## Search for the strain along the line at right angles to a shortest lattice vector under uniaxial stress that yields a target minimum direct gap in GaInS2 (single layer)

The strain along the line at right angles to a shortest lattice vector under uniaxial stress required for the minimum direct gap of GaInS2 (single layer) to reach 2.369 eV, within a tolerance of 0.020 eV, is located by a series of MS2 runs in VASP. The crystal structures were not relaxed in these calculations but taken from a prior relaxation with PBEsol. Only the settings -1.5, 0, +1.5 and +3 % were accessible to the calculations.

At 0 %, a value of 2.501 eV is obtained. The result is too high. Since a single run does not indicate which direction to take, a further calculation at -1.5 % is made, yielding 2.610 eV. A linear estimate from the last two runs places the target near +1.8 %, so the closest available setting, +1.5 %, is used next and yields 2.370 eV. The result falls within the tolerance, and the search was terminated at this point.

A complete list of the runs, in order of execution, is provided in the following table.

| strain (%) | minimum direct gap (eV) |
|---|---|
| 0 | 2.501 |
| -1.5 | 2.610 |
| 1.5 | 2.370 |